Here we search 13 crystals that contain aluminium for one with an effective electron mass of 0.090 mₑ, accepting a deviation of 0.020 mₑ. The calculations, made one candidate at a time, use HISS in the unnamed code. Earlier calculations have already given the band gap of every candidate. These values are collected in the following table.

```
candidate       structure  band gap (eV)
AlB3As2P2            Fmm2          1.624
Al2GaIn2Sb5           R3m          0.916
Al3BAs2P2            Fmm2          1.898
Al2GaIn2P5            R3m          2.220
Al2Cu2SeS3             C2          3.483
Al6SbAs4P            P3m1          1.457
Al2GaCd3Bi3Te3         Cm          0.548
Zn2AlAuTe4          I-42m          2.095
AlGa2Au3O6           C2/m          2.123
Sc2Al2InN5           C2/m          3.667
Li2Al2SeS3             C2          4.745
Al2GaIn2As5           R3m          1.420
Al2GaIn2N5            R3m          2.741
```

Earlier results for crystals that contain aluminium show that those with a larger band gap mostly have a larger effective electron mass. We use this trend to guide our choice.

For the first run we choose Sc2Al2InN5, and obtain 0.517 mₑ.

This is too high, so we next choose a crystal with a smaller band gap: Al2GaIn2Sb5, whose band gap is 0.916 eV. It gives 0.083 mₑ.

This is the crystal we were looking for, and the search ends here after two runs.